# Adjustment of biaxial strain in the (0001) plane to set the volume per atom of WMoSe4 (P-6m2)

The biaxial strain in the (0001) plane is sought at which WMoSe4 (P-6m2) has a volume per atom of 19.35 Å³, with a tolerance of 0.04 Å³. Calculations with GFN1-xTB in tblite 0.8.0 decide the question. Calculations are available only at the following settings: -0.75, 0, +0.75 and +1.5 %.

The search begins at +0.75 %, where the value obtained is 19.60 Å³.

The setting -0.75 % is chosen next, since the value so far is too high and stretching a crystal usually gives it more volume. The calculation at -0.75 % gives 19.10 Å³.

A straight line through the two most recent runs puts the target at roughly 0.00 %. The next run uses 0 %, the closest possible setting, and yields 19.35 Å³.

The tolerance is met, and no further runs are needed. The search took three runs.